The question here was which of the 9 crystals that contain phosphorus reaches an effective hole mass of 0.68 mₑ to within 0.03 mₑ. I used r2SCAN+D3(BJ) in VASP and calculated the candidates one after the other.

For each candidate, the minimum direct gap is known from earlier calculations, as shown in the following table.

| candidate | structure | minimum direct gap (eV) |
|---|---|---|
| GaB7P8 | Pmm2 | 0.8 |
| AlB5P3N3 | Amm2 | 0.8 |
| PTeI | P3m1 | 1.0 |
| AlSnPS | P3m1 | 1.3 |
| SnPBr | P3m1 | 1.4 |
| AsPO4 | Pnma | 5.5 |
| SiPCl | Cc | 1.1 |
| B2PN | P-6m2 | 0.6 |
| NaSbP2Se6 | C2 | 1.6 |

My choice was guided by a trend in earlier results for crystals that contain phosphorus: those with a larger minimum direct gap mostly also have a larger effective hole mass. I started with SiPCl, which gave 0.41 mₑ. To bring the result up, I went to SnPBr, which has a larger minimum direct gap (1.4 eV). Its result was 0.62 mₑ. Using the last two results for a linear estimate, I expected the target at a minimum direct gap of about 1.5 eV. Among the remaining crystals, NaSbP2Se6 with 1.6 eV was the nearest, and its result was 1.05 mₑ. In the end, the search gave no crystal in the range I needed. My results and the search rule placed the wanted minimum direct gap between 1.4 eV and 1.6 eV, and none of the candidates still open to me has a value there. The nearest result I obtained belongs to SnPBr, with 0.62 mₑ.